**Control of lattice parameter b in TiNbSiGe (Pmmm) by pressure**

We determine, with PET-MAD-S 1.6 calculations in UPET, the pressure that brings the lattice parameter b of TiNbSiGe (Pmmm) to 3.782 Å within 0.001 Å. The available settings are limited to 0, 2.5, 5 and 10 GPa.

A first calculation at 0 GPa gives 3.788 Å. So far the value is too high. The next setting, 2.5 GPa, is chosen on the side indicated by the fact that pressure usually shortens the lattice parameters, and it gives 3.787 Å. The value moved toward the target without reaching it. A run further on, at 10 GPa, gives 3.777 Å. The last two runs, joined by a straight line, point to about 6.2 GPa. At 5 GPa, the nearest available setting, the result is 3.782 Å. This run is within the tolerance, and the search concludes after four runs.

Each run described above appears in the table below, in the order in which it was made.

```
pressure (GPa)  b (Å)
0               3.788
2.5             3.787
10              3.777
5               3.782
```